Which of 10 crystals that contain silicon has a Fermi velocity of 2.272 ×10⁵ m/s, within 0.400 ×10⁵ m/s? The Fermi velocity is calculated for one candidate at a time with RPBE in Elk 10.4.9. Structural relaxation was done beforehand with PBE, a different method from that of the calculations themselves.

Below, each candidate is listed with its mean atomic mass, which is known beforehand.

```
candidate,structure,mean atomic mass (u)
CoSi,CsCl type,43.5
TiSi,rock salt,38.0
CoSi,rock salt,43.5
InSi,rock salt,71.5
FeRu2Si,Heusler,71.5
Ru2SiGe,Heusler,75.7
SiPb,rock salt,117.6
NbSi2,I4/mmm,49.7
SiGe,rock salt,50.4
CoSi,zinc blende,43.5
```

The choice is guided by a trend seen in earlier results for crystals that contain silicon: those with a higher mean atomic mass mostly show a higher Fermi velocity.

The first candidate is FeRu2Si, with a Fermi velocity of 3.390 ×10⁵ m/s. Too high, so SiGe is tried next, with a lower mean atomic mass of 50.4 u. Its result is 13.772 ×10⁵ m/s. The result for SiGe moved away from the target, against the rule of thumb, so the mean atomic mass is not all that counts. The search continues. Since the value is too high, the search turns to a lower mean atomic mass, choosing CoSi (CsCl type) (43.5 u). It gives 2.470 ×10⁵ m/s. Since the value is within the tolerance, this crystal is the answer, and no further crystals need to be checked.